# Biaxial strain in the (0001) plane required for a given minimum optical phonon frequency in PtS2 (CdI2 type)

Target: minimum optical phonon frequency of PtS2 (CdI2 type) equal to 288.19 cm⁻¹, within 0.60 cm⁻¹. The biaxial strain in the (0001) plane needed is found from PBE+D3(BJ) calculations in GPAW. Runs are possible only at the following settings: -1.6, -0.8, 0, +0.8 and +1.6 %.

Run 1, at 0 %: 291.19 cm⁻¹.
The value is above the target. A second run at +1.6 % is made to find the direction and gives 284.75 cm⁻¹.
A straight line through the last two runs reaches the target at about +0.75 %. The nearest available setting, +0.8 %, gives 288.03 cm⁻¹.
This falls within the tolerance, so no further settings were tried.